## Tuning the density of TaPt4MoSi6 (Pm) by strain along [001] under uniaxial stress

To find the strain along [001] under uniaxial stress at which TaPt4MoSi6 (Pm) had a density of 11.22 g/cm³, within 0.01 g/cm³, a series of PBE calculations was run in VASP. The calculations were restricted to the settings -1.6, -0.8, 0, +0.8 and +1.6 %, and no other values were accessible.

The search began at 0 %, which gave 11.14 g/cm³. The result up to this point had been too low. As stretching a crystal usually lowers its density, -1.6 % lay on the side that should correct this, and it gave 11.22 g/cm³. The search was therefore finished, having reached 11.22 g/cm³ within the tolerance.